A search was undertaken among 12 crystals of four elements for a formation energy of -2.51 eV/atom, within 0.08 eV/atom. Candidates are treated individually, with MACE-MPA-0 in MACE.

The table below records the mean nearest-neighbour distance of the candidates, taken from earlier calculations.

| candidate | structure | mean nearest-neighbour distance (Å) |
|---|---|---|
| TiIr2RuO8 | Pmmm | 1.986 |
| ZrHfAlN3 | P3m1 | 2.160 |
| Ba2ZrTiO6 | Amm2 | 2.144 |
| RbMg4As2P | P4/mmm | 2.780 |
| In2AgAuPd2 | P3m1 | 2.823 |
| ZrCrSiN3 | P3m1 | 2.020 |
| Sr4Ga2PN | Amm2 | 2.795 |
| Sr2NbRuO6 | P4/mmm | 2.175 |
| CoPtRu2Si8 | P4mm | 2.401 |
| NbCrW3N5 | P3m1 | 2.131 |
| MgIrPb2O6 | Fm-3m | 2.130 |
| AlGaInP3 | P3m1 | 2.412 |

For crystals of four elements, a larger mean nearest-neighbour distance has mostly been accompanied by a higher formation energy in earlier results. This relation is used to direct the search.

The search started from Ba2ZrTiO6, for which the calculated formation energy is -3.30 eV/atom. The last result is too low, so a crystal with a larger mean nearest-neighbour distance was taken next: CoPtRu2Si8, with a mean nearest-neighbour distance of 2.401 Å. It gave -0.38 eV/atom. The last two results, taken on a straight line, point to a mean nearest-neighbour distance of approximately 2.214 Å. This is best matched among the remaining crystals by Sr2NbRuO6, with 2.175 Å. The result was -2.48 eV/atom. The result matches the target of -2.51 eV/atom, so this is the crystal that was looked for.